For ZrO2 (P4_2/nmc), the birefringence is to be brought to -0.1436, within 0.0080, by choosing the share of Zr replaced by Ti. Calculations with PBEsol in VASP at different settings settle the question. Calculations are available only at 0, 25, 50, 75 and 100 %, so the answer has to be chosen from among these settings.

We begin at 100 % and obtain -0.4472. We started at one end of the available settings, and the value there is too low. Only the settings on the opposite side can help, so the next run uses 50 % and yields -0.1973. The direction was right, but the step was too small. Going on to 25 % yields -0.1469. That is close enough to the target, and the search is complete after three runs.